Finding the biaxial strain in the (0001) plane that gives Rb4PdPtF12 (R-3m) its target volume per atom

We want the biaxial strain in the (0001) plane at which the volume per atom of Rb4PdPtF12 (R-3m) comes to 18.75 Å³, give or take 0.03 Å³, and we are finding it with PBE in Quantum ESPRESSO 7.5. For now, the set of settings we can run is limited to -2.4, -1.6, -0.8 and 0 %.

First up is the run at −0.8 %, which gives 18.92 Å³.

So far the result is too high. Since stretching a crystal usually gives it more volume, we moved to −1.6 % next, and that gave 18.75 Å³.

That is within the tolerance, so the search ends here after two runs.